A target mean nearest-neighbour distance and where to find it among crystals of three elements

Here 13 crystals of three elements are checked one at a time for a mean nearest-neighbour distance of 2.5629 Å, to within 0.0400 Å, using LDA in SIESTA 5.4.2. For guidance, here is the known mean atomic mass of each candidate.

```
candidate          mean atomic mass (u)
CaPd2Si2 (I4/mmm)                  61.8
GaInS2 (P-6m2)                     62.2
WMoO6 (Imma)                       47.0
NaAgSe (P4/nmm)                    69.9
Pb2TeS (P4/mmm)                   143.5
Cd5Se2S3 (R3m)                     81.6
CrAuS2 (R-3m)                      78.3
Ti3VSi8 (Amm2)                     34.9
Au3SnSb (P2/m)                    166.3
Cu2PdO4 (I4_1/a)                   42.5
CoSnSb2 (R3m)                     105.3
MgAl2S4 (spinel)                   29.5
Pd2SiGe (Pmn2_1)                   78.4
```

Among crystals of three elements, a higher mean atomic mass has mostly gone with a larger mean nearest-neighbour distance in earlier results. That guides the choice here.

1. Candidate one is Ti3VSi8, which gives 2.4575 Å.
2. Since the result is too low, we turn to WMoO6, which has a higher mean atomic mass (47.0 u). It gives 1.8146 Å.
3. WMoO6 went the wrong way, which shows that the mean atomic mass alone does not settle it. Since the result is too low, we turn to Au3SnSb, which has a higher mean atomic mass (166.3 u). It gives 2.7759 Å.
4. Drawing a straight line through the last two results, the target should lie near a mean atomic mass of 139.9 u. The closest remaining candidate is Pb2TeS (143.5 u), which gave 3.0821 Å.
5. With Pb2TeS the result moved further from the target, so the mean atomic mass is only a rough guide. We continue. Since the result is too high, we turn to Cd5Se2S3, which has a lower mean atomic mass (81.6 u). It gives 2.5295 Å.

That matches 2.5629 Å within the tolerance, so this is our crystal.